# Solving for biaxial strain in the (001) plane: the band gap of PbSeO3 (P2_1/m)

The task: find the biaxial strain in the (001) plane at which PbSeO3 (P2_1/m) has a band gap of 2.72 eV, to within 0.01 eV. We compute with rVV10 in the unnamed plane-wave code. Runs are possible at -1.6, -0.8, 0, +0.8 and +1.6 %, and at no other setting.

The search begins at -0.8 %, which gives 2.75 eV. The value is too high. A single run cannot show the direction, so a second run at 0 % follows and gives 2.72 eV. With this run the target 2.72 eV is met within the tolerance. The search is complete after two runs.